Screening crystals of space group Pmmm for a target density of states near the Fermi level

The goal is to find, among 16 crystals of space group Pmmm, a crystal with a density of states near the Fermi level of 0.402 states/eV per atom. A deviation of 0.030 states/eV per atom is accepted. The density of states near the Fermi level of each candidate is computed separately with r2SCAN+rVV10 in VASP 6.6.1. The atomic positions and cell shapes were taken from a prior PBE relaxation.

The following table gives the mean atomic mass of all candidates. These values were available before the search.

```
candidate,mean atomic mass (u)
FeCoNiPt,92.1
MgZnCu2O4,35.1
Cu3TeC,66.0
MnFeNiPt,91.1
Al4NiCu2Pt,61.1
ZrAlB4,26.9
Co2NiPd,70.7
FeNiPdPt,104.0
Al3Co2CuW2,78.8
HfAlB4,41.5
Ta2Co3Ru3,105.2
MgZnSn2O4,48.9
Co2NiPt,92.9
ZrHfSi2,81.5
Cu3SeC,56.3
MgZnHg2O4,69.4
```

Earlier results indicate a rule for crystals of space group Pmmm. Those with a higher mean atomic mass mostly show a higher density of states near the Fermi level. The search relies on this rule.

The calculation for FeCoNiPt comes first. It yields 0.497 states/eV per atom.

The target is lower than this result. A candidate with a lower mean atomic mass is therefore chosen. ZrHfSi2, at 81.5 u, gives 0.414 states/eV per atom.

This crystal meets the requirement. The search ends after two runs.